**How the biaxial strain in the (0001) plane changes the minimum direct gap of BeO (wurtzite)**

Which biaxial strain in the (0001) plane gives BeO (wurtzite) a minimum direct gap of 8.15 eV? We accept any result within 0.02 eV. To find out, we run LDA calculations in ABINIT. Keep in mind that only a few settings are available. They are -1, -0.5, 0, +0.5 and +1 %.

The first run is at 0 %. It gives 8.04 eV.

The target is higher than this. With only one run, the direction is unknown. So we also calculate at -1 %, which yields 8.20 eV.

A straight line through the two latest points crosses the target at roughly -0.69 %. So we go to -0.5 %, the nearest setting. This gives 8.14 eV.

This value lies within the tolerance. The search ends after three runs.